# Adjusting the volume per atom of Sr2TiPbO6 (I4/m) by varying the share of Sr replaced by Ca

The aim of this experiment is to find the share of Sr replaced by Ca at which Sr2TiPbO6 (I4/m) has a volume per atom of 13.33 Å³, with a tolerance of 0.03 Å³. The runs use MACE-MPA-0 in MACE 0.3.16. Within this protocol, a run can be made at each of 0, 25, 50, 75 and 100 %, and at no setting outside this list.

A first calculation at 75 % returns 13.18 Å³.

A second run at 25 % is needed, as the value is too low and one point alone cannot show which way to go. It yields 13.53 Å³.

Assuming a straight-line dependence through the last two runs, the target would be met at about 54 %. At 50 %, the nearest available setting, the result is 13.33 Å³.

That is within the tolerance, and no further run is needed.

For reference, every run from the steps above is collected here in the order it was made.

| share replaced (%) | volume per atom (Å³) |
|---|---|
| 75 | 13.18 |
| 25 | 13.53 |
| 50 | 13.33 |